Among 17 crystals that contain silicon, we seek one with a formation energy of -3.204 eV/atom (within 0.100 eV/atom). Candidates are calculated singly, with SevenNet-l3i5 in SevenNet 0.13.0, until one meets this. For each candidate, the mean nearest-neighbour distance is already known from previous calculations. These values are collected below.

| candidate | structure | mean nearest-neighbour distance (Å) |
|---|---|---|
| ZrSi5Ge6 | C2 | 2.4305 |
| Si2Ge3Sn3 | P3m1 | 2.5624 |
| Si3Sn5 | P3m1 | 2.6509 |
| Si2TeS3 | C2 | 2.2149 |
| Si3GeC2N8 | Pm | 1.6111 |
| Co2Pt2Si3Ge | Pm | 2.3283 |
| HfNiSi2 | Pmma | 2.4343 |
| Si3Ge3N8 | R-3m | 1.9026 |
| TaW3Si6Ge2 | C2/m | 2.6493 |
| W3Si5Ge | Fmm2 | 2.6258 |
| Si4SnC5 | I-4 | 1.9262 |
| CoNiSiGe | Pmn2_1 | 2.3102 |
| Zr2SiGeO8 | I-4 | 1.8032 |
| ZrHfSi2O8 | Cm | 1.7943 |
| Si2Ge | P3m1 | 2.3956 |
| Ni3PtSi4 | Pmc2_1 | 2.3141 |
| ZrHfSi2O8 | I-4m2 | 1.7248 |

Among crystals that contain silicon, a larger mean nearest-neighbour distance has mostly gone together with a higher formation energy in earlier results, and this is used to choose among the candidates.

1. The first candidate is TaW3Si6Ge2, whose formation energy comes out as -0.271 eV/atom.
2. That is too high, so the next candidate is a crystal with a smaller mean nearest-neighbour distance: ZrHfSi2O8 (I-4m2), whose mean nearest-neighbour distance is 1.7248 Å. It gives -3.139 eV/atom.

The result fits the target, so this is the crystal in question. In all, two runs were made.